Among 11 crystals that contain calcium, the aim is to find one whose density of states near the Fermi level equals 0.6 states/eV per atom to within 0.1 states/eV per atom. Candidates are calculated one after another with PBE in SIESTA 5.4.2. The table below lists the volume per atom of every candidate, taken from earlier calculations.

| candidate | structure | volume per atom (Å³) |
|---|---|---|
| CaCoSO | Cmcm | 15.577 |
| CaRh2P2 | I4/mmm | 16.042 |
| CaPd5 | P6/mmm | 18.395 |
| CaLa | P4/mmm | 39.276 |
| CaAlSi | P-6m2 | 22.388 |
| Ca6InAu | C2/m | 33.589 |
| CaGa2 | P6_3/mmc | 21.642 |
| Ca6GaAu | C2/m | 32.769 |
| CaLuAl4Ge4 | P2/m | 21.187 |
| SrCaNb2O6 | P4/mmm | 13.236 |
| CaFeCoBi2 | I-4m2 | 23.219 |

Among crystals that contain calcium, a larger volume per atom mostly goes with a higher density of states near the Fermi level, according to earlier results. The search makes use of this.

Starting with CaFeCoBi2, the density of states near the Fermi level is found to be 0.9 states/eV per atom.

Too high a value calls for a smaller volume per atom, so CaPd5 (18.395 Å³) follows. It gives 0.9 states/eV per atom.

To bring the value down, the next candidate is SrCaNb2O6, with a smaller volume per atom of 13.236 Å³. Its result is 0.2 states/eV per atom.

A straight line through the previous two results reaches the target at a volume per atom of about 16.184 Å³. Calculating CaRh2P2, the closest remaining candidate at 16.042 Å³, gives 0.6 states/eV per atom.

With this result the search for a crystal matching 0.6 states/eV per atom is complete.